Screening crystals that contain niobium by density of states near the Fermi level

The question: which of 15 crystals that contain niobium has a density of states near the Fermi level of 0.533 states/eV per atom, within 0.040 states/eV per atom? We calculate the density of states near the Fermi level with PBE in VASP, one candidate at a time.

Earlier calculations give us the mean nearest-neighbour distance of every candidate, listed below.

```
candidate,mean nearest-neighbour distance (Å)
Ti2NbPt (Heusler),2.7524
NbSiN2 (P3m1),1.8407
LiZrNbAg (Pmm2),2.6920
Ti3Nb (Imm2),2.7557
Zr2Nb3N5 (R-3m),2.2340
TiNb2Mo5 (Cm),2.7332
NbV3C4 (P4/mmm),2.0591
TaNb2VSi4 (Pmm2),2.6056
HfTaNb2C4 (P-6m2),2.1606
KCaNbWO6 (F-43m),2.1495
TaNb (CsCl type),2.8702
TaNb3Bi4 (Pmm2),2.8879
NbMoO4 (I-4m2),2.0310
Nb4BPO2 (P-3m1),2.3024
NbGe2Sn (P-4m2),2.5932
```

For crystals that contain niobium, earlier results suggest a simple rule: a larger mean nearest-neighbour distance mostly means a higher density of states near the Fermi level. We follow it here.

First up is NbMoO4, with a density of states near the Fermi level of 0.304 states/eV per atom. Too low, so we move to a larger mean nearest-neighbour distance and try Zr2Nb3N5 (2.2340 Å), which gives 0.443 states/eV per atom. By a linear estimate, the target should sit at a mean nearest-neighbour distance near 2.3654 Å. So we try Nb4BPO2, whose mean nearest-neighbour distance of 2.3024 Å is closest, and obtain 0.503 states/eV per atom. That matches 0.533 states/eV per atom within the tolerance, so this crystal is our answer.